Search among 12 crystals that contain hydrogen for a band gap of 3.46 eV, tolerance 0.20 eV. Method: rev-vdW-DF2 in VASP 6.6.1, one candidate per run.

Earlier runs already give the mean nearest-neighbour distance for all candidates. See the table.

```
candidate  structure  mean nearest-neighbour distance (Å)
GeH            P-3m1                               1.5510
SrGaSiH         P3m1                               2.1127
MgIn2H8        P-3m1                               1.7851
CuBiHN           R3m                               2.1080
H2SO3             P1                               1.1740
AuBiH4          Cmmm                               1.8708
LiH        rock salt                               2.0001
NiSiH6        P4/mmm                               1.6083
AlH2N           P3m1                               1.3268
SnPHO3            Cc                               1.6074
H2Se          P4_2nm                               1.5019
YAuH4           Cmmm                               1.7872
```

Earlier results for crystals that contain hydrogen show that a larger mean nearest-neighbour distance mostly goes with a smaller band gap. This guides the choice.

We start with H2SO3. Result: 5.24 eV. Too high. We choose H2Se, with a larger mean nearest-neighbour distance of 1.5019 Å. It gives 3.32 eV. This is the crystal that was looked for. The search ends after two runs.